This section asks which pressure gives Ta3Ni2Si (Fd-3m) a lattice parameter a of 11.0327 Å, within 0.0080 Å, and answers it with PBEsol calculations in VASP. Calculations can be done at 0, 2.5, 5, 7.5 and 10 GPa and at no other setting.

The first run, at 0 GPa, gives 11.0678 Å. It is known that pressure usually shortens the lattice parameters. With the current value too high, the search continues at 5 GPa, which yields 10.9888 Å. A linear estimate from the last two runs puts the target at about 2.2 GPa. The nearest available setting, 2.5 GPa, gives 11.0272 Å. This is within the tolerance, and the search ends.